We look among 13 crystals of space group I-4m2 for one with a shear modulus of 29 GPa, within 3 GPa. The candidates are calculated one after the other with PBE, using CP2K.

Each candidate's formation energy, known from earlier work of this kind, is given in the table that follows.

```
candidate   formation energy (eV/atom)
GeSnO4                          -1.344
Al3SbAs2                        -0.369
AlIn2AsP2                       -0.353
SnSiO4                          -1.783
In3AsN2                          0.134
LaTaSiGeO8                      -2.476
SiGeO4                          -1.931
Al2InAs2N                       -0.314
In3SbP2                         -0.170
MgScS2I                         -1.354
AlGa2AsP2                       -0.482
YTaSi2O8                        -2.939
AlB2AsP2                        -0.191
```

The choice is guided by earlier results for crystals of space group I-4m2, in which those with a higher formation energy mostly have a lower shear modulus.

We start with LaTaSiGeO8. Its shear modulus is 40 GPa.

That is too high, so the next candidate is a crystal with a higher formation energy: SiGeO4, whose formation energy is -1.931 eV/atom. It gives 105 GPa.

This goes against the rule of thumb: SiGeO4 lies further from the target than before. Formation energy is therefore not all that matters, and we carry on. Since the value exceeds the target, the next candidate should have a higher formation energy. This is In3AsN2, at 0.134 eV/atom, which yields 27 GPa.

The result fits the target, so this is the crystal in question. In all, three runs were made.